We want to find, among 15 crystals that contain platinum, a crystal whose mean nearest-neighbour distance is 2.3499 Å, allowing 0.0200 Å. The mean nearest-neighbour distance is calculated for one candidate after another with LDA in Quantum ESPRESSO. The following table shows the mean atomic mass, which is known for every candidate.

| candidate | structure | mean atomic mass (u) |
|---|---|---|
| Ca2TiPtO6 | I4/m | 42 |
| PtRhSi | half-Heusler | 109 |
| Pt2Se3S | P3m1 | 110 |
| AuPt | R-3m | 196 |
| Pt3Ir | P4/mmm | 194 |
| YPtSb | half-Heusler | 135 |
| Pt2SiGe | Pmn2_1 | 123 |
| Mn3Pt | P6_3/mmc | 90 |
| PdPt2Te6 | R-3 | 140 |
| CoNi6Pt7 | C2/m | 127 |
| ZnPt3 | Cu3Au type | 163 |
| Al2Pt | P4/mmm | 83 |
| Pt2Ge3 | P-3m1 | 122 |
| CoPtSi | half-Heusler | 94 |
| TiNi2PtSi4 | Pm | 59 |

Earlier results for crystals that contain platinum show that those with a higher mean atomic mass mostly have a larger mean nearest-neighbour distance, and this guides the choice.

First we calculate Pt2Se3S and obtain 2.4645 Å.

That is too high, so we turn to a crystal with a lower mean atomic mass: Al2Pt, whose mean atomic mass is 83 u. It gives 2.5490 Å.

Contrary to the rule of thumb, Al2Pt took us further from the target. The mean atomic mass alone does not decide the outcome, and we carry on. Since the value is too high, we pick a candidate with a lower mean atomic mass. That is Ca2TiPtO6, at 42 u, which yields 2.0135 Å.

From a linear estimate based on the last two results, the target lies at a mean atomic mass of about 68 u. The nearest remaining candidate, TiNi2PtSi4 with 59 u, gives 2.3584 Å.

That matches the target of 2.3499 Å, so this crystal is the one sought.